Which biaxial strain in the (001) plane gives Sb2As2Te5Se (Pm) a strain normal to the plane of 0.6 %, within 0.1 %, is the question here, and calculations with PBE+D3(BJ) in VASP 6.6.1 settle it. We restrict the runs to -1, -0.5, +0.5 and +1 %, and no intermediate settings are computed.

Starting at +1 %, we find -1.1 %. The current result is too low, and a crystal that is stretched in a plane usually gets thinner across it. The next run therefore uses -0.5 % and yields 0.6 %. This is within the tolerance of the target value, so the search ends.